At which pressure does the Fermi velocity of TaC (rock salt) reach 10.020 ×10⁵ m/s, within 0.020 ×10⁵ m/s? We answer this with calculations using r2SCAN in the unnamed code. Runs are available at 0, 5, 10 and 15 GPa and at no other settings.

Starting at 10 GPa, the calculation returns 10.223 ×10⁵ m/s. That is too high. With one run we cannot yet tell which way to go, so we try 5 GPa next and get 10.118 ×10⁵ m/s. Drawing a straight line through the last two results, we expect the target near 0.3 GPa. We run at 0 GPa, the closest setting we can use, and get 10.006 ×10⁵ m/s. That is within the tolerance, and no further runs are needed.